Tuning the mean nearest-neighbour distance of Ga3InTe4 (P3m1) by biaxial strain in the (0001) plane

Search over biaxial strain in the (0001) plane for Ga3InTe4 (P3m1). Goal: mean nearest-neighbour distance = 2.634 Å within 0.001 Å. Runs: PBE+D3(BJ), GPAW. Runs are available only at -2, -1, 0, +1 and +2 %.

Start at 0 %. Result: 2.627 Å. Because stretching a crystal usually moves its atoms apart, a value that is too low calls for a step toward +2 %. Run at +2 %: 2.641 Å. A line through the last two results gives about +1.0 %. Nearest setting is +1 %, result 2.634 Å. That meets the tolerance. No further runs needed.

For reference, the runs in the order performed:

```
strain (%)  mean nearest-neighbour distance (Å)
0                                         2.627
2                                         2.641
1                                         2.634
```